## Matching a wanted Young's modulus within crystals of space group C2/m

Among 13 crystals of space group C2/m, the workflow searches for one with a Young's modulus of 217.73 GPa within 9.00 GPa. The Young's modulus is obtained from PET-OMAD-S calculations in UPET, one candidate at a time.

For each candidate, the volume per atom is already known from previous calculations and is listed below.

| candidate | volume per atom (Å³) |
|---|---|
| AlGaO3 | 10.1 |
| BaSrMg4Sb4 | 30.6 |
| Sn4Te2SeS | 27.8 |
| Y2Sc2GaN5 | 12.2 |
| Zr3Hf3N4 | 13.9 |
| LaSc6AlN8 | 11.7 |
| NbReSi4 | 13.6 |
| MgCuS2 | 17.0 |
| Hf2W5N7 | 10.5 |
| Ta3Mo4 | 16.2 |
| Ti4Fe2O | 12.7 |
| Ge3SnSe4 | 22.6 |
| ZrHfTi2S8 | 20.4 |

Earlier results for crystals of space group C2/m show that those with a larger volume per atom mostly have a lower Young's modulus. The next candidate is chosen with this in mind.

The first calculation is for ZrHfTi2S8. Its Young's modulus comes out as 71.52 GPa. To bring the value up, the next candidate should have a smaller volume per atom. The choice is Hf2W5N7, at 10.5 Å³, which gives 292.50 GPa. The last two results, joined by a straight line, meet the target at a volume per atom of about 13.8 Å³. Of the remaining crystals, Zr3Hf3N4 (13.9 Å³) is closest. It gives 254.00 GPa. By a straight line through the two latest results, the target lies near a volume per atom of 17.1 Å³. So next is MgCuS2, at 17.0 Å³: 73.22 GPa. The result is below the target. The search therefore moves to a crystal with a smaller volume per atom, Ta3Mo4 (16.2 Å³), which gives 214.51 GPa. The search is complete after five runs, because this crystal matches the target within the tolerance.